## Biaxial strain in the (0001) plane as a control on the effective hole mass of AlN (wurtzite)

We ask at which biaxial strain in the (0001) plane the effective hole mass of AlN (wurtzite) reaches 0.81 mₑ, within 0.02 mₑ, and answer this with calculations using AM05 in SIESTA. Runs are available at -2.25, -1.5, -0.75 and 0 % and at no other settings.

Starting at 0 %, we find 0.64 mₑ. Because the opening run already sits at the end of the range and falls short of the target, the search can only continue in one direction. The next run uses −1.5 % and yields 0.76 mₑ.

A linear estimate places the target at about −2.13 %. Taking the nearest available setting, −2.25 %, we obtain 0.84 mₑ. Neither −2.25 % nor −1.5 % brings the result within the tolerance, although the target of 0.81 mₑ lies between their values. The search therefore reports −2.25 % as the closest, with 0.84 mₑ, and estimates from a straight line between the two that the target lies at about −1.97 %.